# Screening crystals that contain boron for a given minimum direct gap

Among 16 crystals that contain boron, which reaches a minimum direct gap of 1.4 eV to within 0.2 eV? Calculations with VASP at the LAK level, one crystal at a time, decide it. Earlier calculations give the mean nearest-neighbour distance of each candidate:

| candidate | mean nearest-neighbour distance (Å) |
|---|---|
| AlBP2 (Pmn2_1) | 2.09 |
| Al3BN4 (P3m1) | 1.77 |
| B3BiO6 (C2) | 1.45 |
| In3BN4 (R-3m) | 2.20 |
| In3BAs2P2 (Pmm2) | 2.35 |
| SnPbB2O6 (R-3) | 1.57 |
| B3AsO6 (C2) | 1.41 |
| Ga3B2N5 (I-4m2) | 1.78 |
| Y3Al2BN6 (P3m1) | 1.93 |
| BaBIF4 (F-43m) | 1.98 |
| Al2GaB3N6 (P3m1) | 1.67 |
| InB2N3 (Cm) | 1.57 |
| Ga2InB2As5 (I-4m2) | 2.33 |
| B2PN (P-4m2) | 1.75 |
| AlGa3B2N6 (Cm) | 1.71 |
| Ga2InB2P5 (I-4m2) | 2.21 |

For crystals that contain boron, earlier results mostly pair a larger mean nearest-neighbour distance with a smaller minimum direct gap, and this guides the search.

The search begins with Al3BN4, at 5.1 eV.

Since the value is too high, we pick In3BAs2P2 with its larger mean nearest-neighbour distance (2.35 Å) and obtain 0.5 eV.

A straight line through the last two results puts the target at a mean nearest-neighbour distance of about 2.24 Å. Closest among those left is Ga2InB2P5 (2.21 Å), which gives 1.1 eV.

The last two results, joined by a straight line, suggest a mean nearest-neighbour distance of roughly 2.14 Å. The remaining candidate nearest to it, AlBP2 at 2.09 Å, yields 1.3 eV.

That matches 1.4 eV within tolerance, and this crystal is the one looked for, found after four runs.